Finding the biaxial strain in the (001) plane that gives GaCuSe2 (I-42d) a target band gap

Our aim is a band gap of 0.184 eV for GaCuSe2 (I-42d), within 0.006 eV. The setting to vary is the biaxial strain in the (001) plane, and each run is a PBE calculation in GPAW 26.7.0. Before these calculations, all structures had been relaxed with PBEsol. Runs can be done at -1.6, -0.8, 0 and +0.8 %, but not at any setting in between or beyond.

The search begins at 0 %, with a result of 0.219 eV. Since the result is too high and the direction is not yet known, we make a second run at −0.8 %. The result is 0.260 eV. A linear estimate from the last two runs points to about +0.68 %. We use +0.8 %, the nearest setting we can run, and obtain 0.180 eV. That meets the target of 0.184 eV. The search is complete after three runs.